In this example, the question is which of 11 crystals of the Cu3Au type has a Debye temperature of 388.1 K, within 9.0 K. We calculate the Debye temperature for one candidate at a time, using r2SCAN in the unnamed code.

The mean atomic mass of each candidate is already known, as listed in the table below.

| candidate | mean atomic mass (u) |
|---|---|
| CoCu3 | 62 |
| LaGa3 | 87 |
| LuGa3 | 96 |
| Ni3Pd | 71 |
| NiMo3 | 87 |
| InPd3 | 109 |
| LuAl3 | 64 |
| Cd3Cu | 100 |
| Cd3Ni | 99 |
| TiPt3 | 158 |
| LuIn3 | 130 |

For crystals of the Cu3Au type, earlier results show a common pattern: when the mean atomic mass is higher, the Debye temperature is mostly lower. Let's use that to pick candidates.

1. The first candidate is Cd3Ni, and its Debye temperature comes out as 225.9 K.
2. Because the result is too low, we choose CoCu3, whose mean atomic mass of 62 u is lower. Its result is 391.5 K.

That value is close enough to the target of 388.1 K, and this crystal is the one the search was after. It took two runs.